### Screening crystals that contain oxygen for a target elastic constant C11

Which of 14 crystals that contain oxygen has an elastic constant C11 of 252.1 GPa, within 9.0 GPa? We calculate the elastic constant C11 one candidate at a time with SevenNet-0 in SevenNet 0.13.0.

The table lists the formation energy for every candidate, taken from previous calculations.

| candidate | formation energy (eV/atom) |
|---|---|
| TaHgO3 (cubic perovskite) | -1.9094 |
| AlGaCu2O4 (P-3m1) | -1.7257 |
| YTlO3 (R32) | -2.1114 |
| TiCdSO2 (P4/mmm) | -1.7171 |
| Ga2Cd3O6 (R3m) | -1.3064 |
| GaSbO4 (P3_121) | -1.4346 |
| Sr2Ir3O8 (R-3m) | -1.4593 |
| BaSrRu2O6 (P4/mmm) | -1.7634 |
| ScIn3O6 (R3) | -2.0740 |
| Ca3SnO (Pm-3m) | -1.6671 |
| Ba2NbBiO6 (P4/mmm) | -2.3556 |
| ZnCu2SiO4 (P-3m1) | -1.0643 |
| CaGaAsO (P6_3mc) | -1.5681 |
| Zn4CuO5 (I-4m2) | -1.2469 |

Guided by earlier results for crystals that contain oxygen, in which the elastic constant C11 is mostly lower where the formation energy is higher, the search proceeds accordingly.

Starting with ZnCu2SiO4, we obtain an elastic constant C11 of 184.2 GPa. Since the value lies below the target, we choose Zn4CuO5, a crystal with a lower formation energy (-1.2469 eV/atom). It returns 189.2 GPa. The value is too low. Next comes Sr2Ir3O8, with a lower formation energy of -1.4593 eV/atom, giving 190.4 GPa. To raise the result, the search moves to a lower formation energy with AlGaCu2O4 (-1.7257 eV/atom), which gives 237.3 GPa. Drawing a straight line through the last two results suggests a formation energy near -1.8098 eV/atom. The nearest remaining candidate is BaSrRu2O6 (-1.7634 eV/atom), giving 191.6 GPa. The rule of thumb fails for BaSrRu2O6, whose result moved away from the target. The formation energy alone does not decide the outcome. Since the value lies below the target, we choose ScIn3O6, a crystal with a lower formation energy (-2.0740 eV/atom). It returns 253.6 GPa. With the target of 252.1 GPa met, this crystal is the one sought, found after six runs.